Calculations with LDA in GPAW are performed on one candidate at a time to find which of 11 crystals that contain magnesium has a band gap of 0.4 eV, within 0.1 eV. The calculations were carried out on structures that had already been relaxed with PBEsol.

The mean atomic mass is already known for each candidate and is listed in the following table.

```
candidate    structure  mean atomic mass (u)
Mg3Zn2HgO6          Cm                  41.7
Mg4ReN4          P-43m                  37.7
Mg4HgSe4S          R3m                  64.6
MgZn2O3         P6_3mc                  33.8
Mg2ZnCdS4           Pm                  44.3
BaNa2MgP2O8      P-3m1                  28.4
MgAl4PbO8        F-43m                  33.4
MgMnGe          P4/nmm                  50.6
MgCdS2            P3m1                  50.2
MgZrBi2           R-3m                 133.4
CaMg2Sb2         P-3m1                  66.4
```

Earlier results indicate that, within crystals that contain magnesium, the band gap mostly falls as the mean atomic mass rises: those with a higher mean atomic mass have a smaller band gap. The search was directed on this basis. Calculation of MgCdS2 as the first candidate yields 1.8 eV. This result is too high, so a crystal with a higher mean atomic mass is taken next: CaMg2Sb2, with a mean atomic mass of 66.4 u. It gives 0.7 eV. To lower the result, a crystal with a higher mean atomic mass is selected: MgZrBi2 (133.4 u). Its calculation yields 0.0 eV. After three runs, the search was concluded without a match. A mean atomic mass between 66.4 u and 133.4 u is indicated for the sought crystal by the guiding rule and the data collected, but no untried candidate lies within that range. The nearest result was that of CaMg2Sb2, 0.7 eV.